For 11 bismuth-doped crystals that contain germanium, the substitution energy is calculated with LDA in CP2K, candidate by candidate, until one reaches 1.40 eV within 0.06 eV.

The table below collects the change in volume per atom of all candidates, as obtained in earlier calculations.

```
candidate  crystal structure                      defect  change in volume (%)
Si9Ge                    R3m  Bi-doped, cell of 40 atoms                  1.42
MgGeP2                 I-42d  Bi-doped, cell of 32 atoms                  2.90
Ge7Sn                   P3m1  Bi-doped, cell of 32 atoms                  1.17
SiGe2Pb                P-4m2  Bi-doped, cell of 32 atoms                  2.40
Si2Ge2SnC               P3m1  Bi-doped, cell of 24 atoms                  2.89
Ge4Sb2Te7               R-3m  Bi-doped, cell of 52 atoms                 -0.58
GeSb2Te3S                R3m  Bi-doped, cell of 28 atoms                  0.48
Si4GeSn3               P-43m  Bi-doped, cell of 32 atoms                  2.39
Ge2As2Te5              P-3m1  Bi-doped, cell of 36 atoms                  0.76
Ge2Sn3                  R-3m  Bi-doped, cell of 30 atoms                  2.31
Si7Ge                   P3m1  Bi-doped, cell of 32 atoms                  1.89
```

Among bismuth-doped crystals that contain germanium, a larger change in volume per atom mostly goes with a higher substitution energy, according to earlier results. This guides the choice of candidates.

The first run, for Bi-doped Ge2As2Te5, yields a substitution energy of 0.28 eV. The result is too low, so the next candidate has a larger change in volume per atom: Bi-doped SiGe2Pb, with 2.40 %. It gives 0.89 eV. Since the value is below the target, a crystal with a larger change in volume per atom is chosen next. This is Bi-doped MgGeP2, at 2.90 %, and it gives 1.86 eV. From the last two results, a linear estimate puts the target at about 2.66 % in change in volume per atom. Among those left, Bi-doped Si2Ge2SnC is nearest at 2.89 %, and its result is 1.76 eV. The search ends without a match. Based on the results so far and the rule that guided the search, the wanted crystal should have a change in volume per atom between 2.40 % and 2.89 %, but none of the untried candidates falls in this range. The closest result came from Bi-doped Si2Ge2SnC, with 1.76 eV.